Target: a Poisson's ratio of 0.3818 for BaF2 (fluorite), within 0.0040. The setting varied is pressure, and each run uses PBEsol in VASP. The choice of setting is confined to 0, 4, 8 and 12 GPa.

The search starts at 0 GPa, which gives 0.3180. Too low at the first, end-of-range setting. That leaves settings on one side only. The next, 4 GPa, gives 0.3526.

A linear estimate from the last two runs puts the target near 7.4 GPa. The closest setting available, 8 GPa, gives 0.3797. The result is close enough to the target, and no further runs are needed.